Which of the crystals that contain strontium has the transverse speed of sound I need

This page records a search among 11 crystals that contain strontium for a transverse speed of sound of 1.498 km/s (tolerance 0.100 km/s). Calculations were done one by one with PBE in GPAW.

Known mean atomic mass of the candidates:

```
candidate,mean atomic mass (u)
Sr2TiSnO6 (Fm-3m),44
SrTi2PbO6 (Fm-3m),49
K5SrCaP3 (I-4m2),42
SrTi2PbO6 (Pmm2),49
SrZrTiPbO6 (Pmm2),53
SrHg (CsCl type),144
Sr2SeS (P4/mmm),72
SrGa3 (Cu3Au type),74
SrCdPCl (Pmm2),67
BaSrCl4 (P4/mmm),61
BaSrZr2O6 (P4/mmm),50
```

The choice follows a trend seen earlier among crystals that contain strontium, where a higher mean atomic mass mostly goes with a lower transverse speed of sound.

1. For Sr2TiSnO6, the first one I calculated, the transverse speed of sound is 4.102 km/s.
2. That is too high, so next is a crystal with a higher mean atomic mass: SrHg, with 144 u. It gives 1.437 km/s.

This crystal fits the target within the tolerance, and I stopped the search after two runs.